## Search over biaxial strain in the (001) plane for a target volume per atom of MgCuSb (half-Heusler)

It is to be determined at which biaxial strain in the (001) plane the volume per atom of MgCuSb (half-Heusler) is 19.93 Å³, with a tolerance of 0.07 Å³. r2SCAN calculations in VASP 6.6.1 are used for this. Only the settings -1.5, 0, +1.5 and +3 % are available for the runs.

A first run was made at 0 %, giving 19.73 Å³.

Because stretching a crystal usually gives it more volume, a value that is too low indicates on which side the next setting should lie. The run is therefore made with +1.5 %. It gives 20.06 Å³.

No available setting meets the tolerance. The results for the neighbouring settings 0 % and +1.5 % enclose the target of 19.93 Å³, and the closer of the two is obtained with +1.5 %, at 20.06 Å³. Linear interpolation between them places the target at about +0.9 %.